The aim is to find the biaxial strain in the (100) plane at which SnSiO4 (Cmmm) has a maximum zone-centre phonon frequency without LO shift of 788.64 cm⁻¹, within 3.00 cm⁻¹. Each run is a PBE calculation in the unnamed code. A run can be set up at -1.6, -0.8, 0, +0.8 and +1.6 %, but not at any other setting.

The first run, at 0 %, gives 801.79 cm⁻¹. This is above the target, and one run cannot tell which way to move. A second run at -0.8 % gives 818.26 cm⁻¹. A straight line through the last two runs reaches the target at about +0.64 %. The nearest available setting is +0.8 %, which gives 788.22 cm⁻¹. That lies within the tolerance around the target of 788.64 cm⁻¹. The search stops here.